PBEsol calculations in VASP 6.6.1 are run one candidate at a time to find which of 13 crystals of space group P-6m2 that contain carbon has a density of 6.5 g/cm³, within 0.2 g/cm³.

The table lists the mean atomic mass of each candidate, which is already known.

```
candidate,mean atomic mass (u)
Cs2GeCS,76.5
MnMoCN,44.2
Cd3Ge3B2C2,60.1
ZrTaAlC,77.8
ScZrInC,65.8
RuMoCN,55.8
ZrMoCS,57.8
CdGeAs4C2,63.6
TiV2CN2,31.6
Na4CaCS,25.2
MgTiInC,49.8
Hf4AlInC2,110.0
HfW4C5,97.4
```

The choice is guided by earlier results for crystals of space group P-6m2 that contain carbon: those with a higher mean atomic mass mostly have a higher density. For the first candidate, ZrTaAlC, the result is 8.4 g/cm³. Since the result is too high, CdGeAs4C2 is chosen for its lower mean atomic mass (63.6 u). It gives 6.4 g/cm³. After two runs, the search ends with CdGeAs4C2, whose result of 6.4 g/cm³ meets the target of 6.5 g/cm³.